**Reaching a set minimum direct gap in NaH (rock salt) by changing the thickness of a film with (001) faces**

Target: a minimum direct gap of 4.462 eV for NaH (rock salt), with a tolerance of 0.020 eV. We vary the thickness of a film with (001) faces and calculate each case with PBEsol in PySCF 2.15.1. The atoms sit where a prior r2SCAN relaxation put them. Only 7.2, 9.6, 11.9 and 14.3 Å are possible settings for a run here.

Starting from 11.9 Å, we obtain 4.221 eV. Too low, and with a single point the direction is unclear. A second run at 7.2 Å gives 4.471 eV. The result matches 4.462 eV within the tolerance, which ends the search after two runs.